### Dependence of the volume per atom of Si5GeC4 (P3m1) on pressure

At which pressure does Si5GeC4 (P3m1) attain a volume per atom of 10.97 Å³, to within 0.04 Å³? This was determined from r2SCAN calculations performed with the unnamed code. Calculations are available only at the following settings: 0, 8, 12 and 16 GPa.

At 0 GPa, the calculation gives 12.97 Å³. It is known that pressure lowers the volume per atom. As the value so far was too high, the search moved to 12 GPa, where the result was 11.09 Å³. Continuing in the same direction, the calculation at 16 GPa gives 10.90 Å³. Between the neighbouring settings 12 GPa and 16 GPa, the computed values enclose the target of 10.97 Å³, yet both lie outside the tolerance. The best available result is therefore that of 16 GPa, 10.90 Å³. On linear interpolation, the target would be reached at approximately 14.5 GPa.